**Search over biaxial strain in the (010) plane for a target density of ZnGeN2 (Pna2_1)**

This section finds the biaxial strain in the (010) plane giving ZnGeN2 (Pna2_1) a density of 5.687 g/cm³, within 0.020 g/cm³, using PBE calculations in VASP. Calculations are available only at -2.4, -1.2, 0, +1.2 and +2.4 %.

The first run, at 0 %, gives 5.869 g/cm³. +1.2 % is chosen next. The value so far is too high, and stretching a crystal usually lowers its density. The run with +1.2 % gives 5.774 g/cm³. Fitting a straight line to the last two results puts the target near +2.3 %. The run at +2.4 %, the closest available setting, gives 5.677 g/cm³. That lies within the tolerance, so no further runs are made.